We seek the biaxial strain in the (0001) plane at which the density of AlGaIn4As6 (P3m1) comes to 5.29 g/cm³, within 0.01 g/cm³. Each run is a calculation with LDA in VASP 6.6.1. Calculations can be run only at the settings 0, +0.8, +1.6 and +2.4 %.

We begin at +0.8 %. The result is 5.35 g/cm³. At this stage the value is too high. Because stretching a crystal usually lowers its density, the search moves to +1.6 %. The result is 5.29 g/cm³. This lies within the tolerance. The search ends here.